I was looking for one among 9 crystals that contain chromium with a Debye temperature of 273.40 K, to within 20.00 K. Each candidate was calculated in turn in UPET 0.3.1 using PET-OMat-S.

For each candidate, the volume per atom from earlier calculations is shown in the table.

| candidate | volume per atom (Å³) |
|---|---|
| TiCrSb (P-62m) | 17.6 |
| CrMoN2 (P-3m1) | 9.3 |
| CrCdSe2 (R3m) | 27.0 |
| CrMoC2 (P6_3/mmc) | 9.4 |
| HfCrN2 (Imm2) | 10.5 |
| CrC (rock salt) | 8.4 |
| CrCoSi (P6_3/mmc) | 11.4 |
| HfCrN2 (P4/mmm) | 10.6 |
| CrCoSb4 (P2/m) | 21.4 |

In earlier results for crystals that contain chromium, the Debye temperature was mostly lower when the volume per atom was larger, which I used to pick the next candidate. My first pick was HfCrN2 (Imm2), with a result of 538.42 K. That was too high, so I took a crystal with a larger volume per atom next: TiCrSb, with a volume per atom of 17.6 Å³. It gave 269.22 K. Since that was close enough to 273.40 K, this crystal was the one sought.